There are 12 candidates, all crystals that contain titanium. The goal is a shear modulus of 79.5 GPa, with a tolerance of 6.0 GPa. Calculations use r2SCAN in VASP, one crystal at a time.

The table lists the volume per atom for each candidate. The values come from earlier calculations.

```
candidate    structure  volume per atom (Å³)
TiNi3       Cu3Au type                 11.43
TiCdCu2Se4       I-42m                 23.33
Rb2TiCl6         Fm-3m                 27.61
KLaTi2O6        P4/mmm                 11.96
TiWSiC3           P3m1                 12.13
Ba2TiMoO6        Fm-3m                 13.00
TiMoN2            Pmm2                  9.82
TiSnO3            P4mm                 13.22
TiNbN2          P4/mmm                 10.18
TiAlFeCo         F-43m                 11.96
ZrTiPb2O6       P4/mmm                 13.37
TiAs          P6_3/mmc                 17.30
```

Earlier results for crystals that contain titanium show a trend. Those with a larger volume per atom mostly have a lower shear modulus. This guides the choice.

1. Rb2TiCl6 is calculated first. It gives 8.3 GPa.
2. The result falls short of the target. So the search moves to a smaller volume per atom, picking TiCdCu2Se4 (23.33 Å³). The result is 17.1 GPa.
3. This undershoots. The search turns to TiAs, whose volume per atom is smaller at 17.30 Å³. The result is 80.3 GPa.

This crystal fits the requirement. No further candidates are needed.